The aim is the share of Si replaced by Ge that brings the mean nearest-neighbour distance of PtSi2 (fluorite) to 2.58 Å within 0.01 Å. The calculations use HSE06 in the unnamed plane-wave code. Calculations are available only at 0, 37.5, 62.5, 75 and 100 %.

Starting at 0 %, we obtain 2.49 Å. At the extreme setting the first result was too low, which leaves settings on one side only. The next run, at 37.5 %, gave 2.51 Å. Since the last step approached the target without reaching it, we go further, to 62.5 %, and obtain 2.54 Å. Drawing a straight line through the last two results gives about 96 % for the target. At 100 %, the nearest setting available, the result is 2.60 Å. The target falls between the values at 62.5 % and 100 %. A run at the intermediate setting 75 % gives 2.58 Å. The target of 2.58 Å is thus met within the tolerance, and the search stops here.